For Si (diamond), the share of Si replaced by Ge is sought at which the maximum zone-centre vibration frequency equals 287.8 cm⁻¹ within a tolerance of 10.0 cm⁻¹. The maximum zone-centre vibration frequency is calculated with PBEsol using GPAW. Calculations are available only at 0, 12.5, 50, 87.5 and 100 %.

The search begins at 0 %, where the result is 509.0 cm⁻¹.

A value that is too high at the very edge of the range leaves only one direction open. Accordingly, 12.5 % is tried next, with a result of 497.4 cm⁻¹.

The last step moved the value in the right direction but not far enough. The next run is at 50 %, further along, and gives 409.4 cm⁻¹.

The change was in the right direction, though insufficient. Continuing further, a run at 87.5 % gives 379.4 cm⁻¹.

The direction of the last step was correct, but its size was not sufficient. A run further on, at 100 %, yields 288.0 cm⁻¹.

This satisfies the tolerance. The search therefore ends, having required five runs in total.